### Searching crystals of space group R-3c for a chosen linear thermal expansion coefficient at 300 K

Target: a linear thermal expansion coefficient at 300 K of 18 ×10⁻⁶/K, within 1 ×10⁻⁶/K. The candidates are 14 crystals of space group R-3c. We run PBEsol calculations in VASP, one crystal after another. We already have bulk moduli for all candidates from earlier calculations. They are listed below.

```
candidate,bulk modulus (GPa)
Al2Se3,81
AlCl3,42
LuBS3,73
Al2O3,244
In2S3,80
Ga2Se3,74
ZnCO3,131
In2Se3,64
AlH3,38
Ga2S3,94
InF3,19
InBO3,166
AlF3,40
Ti2O3,233
```

Among crystals of space group R-3c, a higher bulk modulus mostly goes with a smaller linear thermal expansion coefficient at 300 K. This comes from earlier results. It helps us pick the next candidate.

1. We start with Ti2O3. The result is 6 ×10⁻⁶/K.
2. The result is below the target. The next candidate should have a lower bulk modulus. We take Ga2S3, whose bulk modulus is 94 GPa, and get 11 ×10⁻⁶/K.
3. Too low. We move to a lower bulk modulus and try InF3 (19 GPa). The result is 27 ×10⁻⁶/K.
4. A linear estimate from the last two points suggests a bulk modulus near 61 GPa. The closest remaining crystal is In2Se3, at 64 GPa. The result is 10 ×10⁻⁶/K.
5. A straight line through the last two results puts the target at a bulk modulus of about 43 GPa. Of the remaining candidates, AlCl3 comes nearest (42 GPa). It gives 19 ×10⁻⁶/K.

This is the crystal the search was after. It took five runs to find it.